Screening crystals of three elements for a target effective electron mass

The question is which of 10 crystals of three elements has an effective electron mass of 0.50 mₑ, within 0.02 mₑ. I calculate the effective electron mass with PBEsol in VASP 6.6.1, one candidate at a time. The table below lists the minimum direct gap of each candidate from earlier calculations.

| candidate | structure | minimum direct gap (eV) |
|---|---|---|
| Al2In3As5 | I-4m2 | 0.339 |
| YInO3 | R3c | 2.740 |
| NaSbN2 | R-3m | 1.973 |
| Cd2SeS | I2_12_12_1 | 0.704 |
| MgZnSe2 | Pmc2_1 | 1.808 |
| Mg3PbS4 | R3m | 1.693 |
| Al4SbAs3 | Amm2 | 0.682 |
| MgPbS2 | R3m | 1.674 |
| PtSn3S8 | R-3m | 0.974 |
| KHS | Pmc2_1 | 3.038 |

My choice follows a trend from earlier results for crystals of three elements: a larger minimum direct gap mostly means a larger effective electron mass.

I began with Cd2SeS. Its effective electron mass comes out as 0.08 mₑ.

The value lies below the target, which points to a larger minimum direct gap. The next candidate is NaSbN2, with 1.973 eV, and it yields 0.19 mₑ.

Since the result is below the target, I picked a crystal with a larger minimum direct gap: KHS, at 3.038 eV. It gives 0.50 mₑ.

That matches the target of 0.50 mₑ, and the search ends after three runs.